The aim is to find the shear strain between [010] and [001] at which the mean nearest-neighbour distance of TiO2 (Pbca) reaches 1.8700 Å, to within 0.0009 Å. This is answered with PBEsol calculations in Quantum ESPRESSO. The set of permitted settings is limited to 0, +2.25, +4.5 and +6.75 %, and any run must use one of these.

At 0 %, the starting point, the result is 1.8763 Å. The first run was made at one end of the range of settings, and its value came out too high. Only settings on one side of it therefore remain, so +4.5 % was run next, giving 1.8722 Å. The last two points, joined by a straight line, meet the target at around +6.9 %. Taking the nearest available setting, +6.75 %, the result is 1.8676 Å. Between the adjacent settings +4.5 % and +6.75 % the result crosses 1.8700 Å, but neither result is within tolerance, so no available setting qualifies. The closest is +4.5 % (1.8722 Å). Interpolating linearly between them gives an estimate of about +5.6 %.